You vary the pressure for Tl3AsSe3 (R3m) until its minimum direct gap comes to 0.87 eV within 0.04 eV. The calculations run in VASP with G0W0@PBE. All calculations use geometries relaxed beforehand with r2SCAN. Only the settings 0, 1, 2 and 3 GPa are available for runs.

You start at 2 GPa and obtain 0.77 eV.

That is too low, and one run does not show which way to go, so the second run uses 1 GPa. It gives 0.98 eV. The target of 0.87 eV lies between the results for 1 GPa and 2 GPa, which are neighbours among the available settings. Neither result falls within the tolerance, so the search ends without a match. The closest is 2 GPa with 0.77 eV, and linear interpolation puts the target at about 1.5 GPa.